**Strain along [001] under uniaxial stress needed for a given density in SnPb2S3 (I4/mmm)**

This search varies the strain along [001] under uniaxial stress for SnPb2S3 (I4/mmm). The target is a density of 6.737 g/cm³, give or take 0.008 g/cm³. The calculations use SCAN in VASP 6.6.1. Runs are possible only at -1.5, -0.75, 0, +0.75 and +1.5 %.

A run at 0 % comes first. It gives 6.777 g/cm³. The current value is too high. The next setting follows from physics, because stretching a crystal usually lowers its density. We choose +1.5 %. It yields 6.697 g/cm³. A linear estimate from the last two runs points to about +0.75 %. We run at +0.75 %, the closest setting available. The result is 6.736 g/cm³. This is within the tolerance of the target, 6.737 g/cm³. The search ends here, after three runs.